Sought is the one among 14 point defects in crystals that contain tantalum whose defect formation energy equals 13.0 eV within 0.4 eV. Each candidate is calculated in turn with MACE-MPA-0+D3(BJ) using MACE 0.3.16.

Listed below is the outward shift of the neighbours for each candidate, as found in earlier calculations.

| candidate | crystal structure | defect | mean outward shift of neighbours (Å) |
|---|---|---|---|
| Lu2TaNbO8 | P2 | Ta-on-Lu antisite (site 1 of 2), cell of 24 atoms | −0.1 |
| TiTaGaO6 | P4_2nm | Ga-on-Ti antisite, cell of 36 atoms | 0.0 |
| LiTaO3 | R3c | Ta vacancy, cell of 39 atoms | 0.2 |
| TaAlO4 | Pbcn | Ta-on-Al antisite, cell of 48 atoms | 0.1 |
| LiTa2AgO6 | R3 | Ta vacancy (site 1 of 2), cell of 39 atoms | 0.2 |
| TaInO4 | P2/c | In-on-Ta antisite, cell of 24 atoms | 0.1 |
| Na2TaNbO6 | R3 | Na vacancy (site 2 of 2), cell of 39 atoms | 0.1 |
| K3TaNb2O9 | P4mm | O vacancy (site 3 of 6), cell of 29 atoms | 0.1 |
| Ba2TaAlO6 | Fm-3m | Al vacancy, cell of 39 atoms | 0.1 |
| LuScTa2O8 | P2 | O vacancy (next to 1 Lu, 1 Sc and 1 Ta), cell of 23 atoms | 0.1 |
| Ba2ScTaO6 | P4/mmm | O vacancy (next to 2 Sc), cell of 29 atoms | 0.1 |
| Y2TaNbO8 | C2 | Y vacancy (site 1 of 2), cell of 23 atoms | 0.2 |
| YTaSi2O8 | I-4m2 | O vacancy (site 1 of 2), cell of 35 atoms | −0.1 |
| Ta3NbO10 | Amm2 | O vacancy (site 1 of 6), cell of 27 atoms | 0.3 |

For point defects in crystals that contain tantalum, earlier results point to a trend: a larger outward shift of the neighbours mostly comes with a higher defect formation energy. The choice of candidates follows it.

A first calculation, for the Ga-on-Ti antisite in TiTaGaO6, yields a defect formation energy of 4.8 eV.

The next candidate, the Ta vacancy in LiTa2AgO6, has a larger outward shift of the neighbours (0.2 Å), as the last result was too low. It gives 13.2 eV.

This is the crystal that was looked for, and the search ends here.